# Adjusting pressure to reach a target lattice parameter c in Si3GeO8 (Fmm2)

A series of rigid-ion Morse calculations in LAMMPS 22 Jul 2025 was undertaken to establish the pressure at which the lattice parameter c of Si3GeO8 (Fmm2) lies within 0.0300 Å of 12.8420 Å. Only the settings 0, 3, 6 and 12 GPa are open to calculation in the present work.

The initial run was made at 3 GPa and produced 12.9728 Å. Because pressure usually shortens the lattice parameters, a value that is too high indicates which side of the range to pursue. The run at 12 GPa was chosen on that basis and yields 12.5956 Å. A linear estimate from the last two results places the target at about 6.1 GPa. The run was made at 6 GPa, the closest setting available, and yielded 12.8473 Å. The result is within the tolerance, so no further runs are required.